Question: which of 14 crystals that contain nitrogen has a volume per atom of 11.0 Å³, within 0.5 Å³? The volume per atom is calculated with LDA in CP2K, one candidate at a time.

The table gives the known mean atomic mass for every candidate.

| candidate | structure | mean atomic mass (u) |
|---|---|---|
| ScAl2N3 | P-3m1 | 23.49 |
| AlGaB2N4 | Pmm2 | 21.79 |
| Y2AlGaN4 | Pmm2 | 41.32 |
| ScInN2 | Pmn2_1 | 46.95 |
| YAlIn2N4 | P1 | 50.19 |
| V2SiS2N2 | P-6m2 | 31.73 |
| Y2AlGaN4 | Cmmm | 41.32 |
| Ga3In2As4N | R3m | 75.25 |
| SiGe5N8 | Pm | 35.95 |
| FeTe2C2N2 | C2/m | 51.87 |
| Al4AsN3 | P-43m | 28.11 |
| Al2B4P3N3 | Amm2 | 19.35 |
| In2SbN | R3m | 91.35 |
| AlBN2 | Pca2_1 | 16.45 |

Since a higher mean atomic mass has mostly meant a larger volume per atom for crystals that contain nitrogen in earlier results, the next candidate is picked by its mean atomic mass. The first candidate, AlGaB2N4, gives 9.4 Å³. Since the result falls short of the target, the next candidate is chosen with a higher mean atomic mass. This is V2SiS2N2, with a mean atomic mass of 31.73 u, and its calculation yields 11.1 Å³. This crystal fits the target, so the search stops here.